The change in volume per atom of LiZnAuSn (F-43m) depends on the pressure, and r2SCAN runs in VASP are used to find where it reaches -3.4 %, within 0.2 %. Runs are available only at the following settings: 1.5, 3, 4.5 and 6 GPa.

The first run, at 6 GPa, gives -6.3 %. Only settings on one side of the first run remain, since that run sat at the end of the range and fell below the target. Running 4.5 GPa gives -4.9 %. The last two runs define a straight line that meets the target at about 2.9 GPa. The nearest possible setting, 3 GPa, yields -3.4 %. That lies within the tolerance, which ends the search.